For GaAs (wurtzite), the biaxial strain in the (0001) plane is varied until the volume per atom reaches 24.24 Å³ within 0.09 Å³, with each run calculated by GFN1-xTB in tblite. At settings other than -2.4, -1.2, 0, +1.2 and +2.4 %, no runs could be done.

At 0 %, the first calculation gives 24.08 Å³. Up to this point the value was too low. It is known that stretching a crystal usually gives it more volume, so the search moved to +2.4 % and obtained 24.97 Å³.

The runs at 0 % and +2.4 % enclose the target, so we continue at +1.2 % in between. This gives 24.52 Å³. Both 0 % and +1.2 % miss the target of 24.24 Å³, one from above and one from below, and no setting lies between them. The closer one is 0 %, which gave 24.08 Å³. Drawing a straight line between the two results gives about +0.4 % for the target.